A crystal with a chosen density among crystals of the CdI2 type

Which of 10 crystals of the CdI2 type has a density of 7.36 g/cm³, within 0.40 g/cm³? The density was calculated with PBEsol in the unnamed code, one candidate at a time. The mean atomic mass of every candidate is already known and is listed below.

```
candidate  mean atomic mass (u)
V2B                       37.56
RuMo2                     97.66
Nb2C                      65.94
SrSi2                     47.93
TaW2                     182.88
Ti2O                      37.24
Li2F                      10.96
In2Ni                     96.11
RhRu2                    101.68
Ag2Pt                    136.94
```

The choice is guided by earlier results for crystals of the CdI2 type. In these, crystals with a higher mean atomic mass mostly also have a higher density.

1. First in line is RuMo2. Its density is 10.98 g/cm³.
2. The result lies above the target. We therefore moved to a lower mean atomic mass and tried Nb2C (65.94 u), which gives 7.93 g/cm³.
3. A straight line through the last two results puts the target at a mean atomic mass of about 60.01 u. Of the crystals left, SrSi2 comes nearest (47.93 u), and it gives 3.50 g/cm³.

The search aimed at 7.36 g/cm³ and ends here without a hit. The results so far, together with the rule used to choose candidates, put the mean atomic mass of the wanted crystal between 47.93 u and 65.94 u. No untried candidate lies in that window. Of the crystals computed, Nb2C came closest, with 7.93 g/cm³.